Using UPET 0.3.1 at the PET-OMAD-S level, we searched for the pressure giving LiI (rock salt) a maximum zone-centre phonon frequency without LO shift of 252.01 cm⁻¹, within 5.00 cm⁻¹. The settings open to us are limited to 0, 1.5, 3 and 6 GPa.

The run at 0 GPa comes out at 154.79 cm⁻¹. The opening run used the end setting and fell short. Only one side of the range is left to try, so the next run uses 3 GPa, giving 213.77 cm⁻¹. A straight line through the last two runs reaches the target at about 4.9 GPa. The nearest available setting is 6 GPa, which gives 252.56 cm⁻¹. This is close enough to 252.01 cm⁻¹, and the search ends after three runs.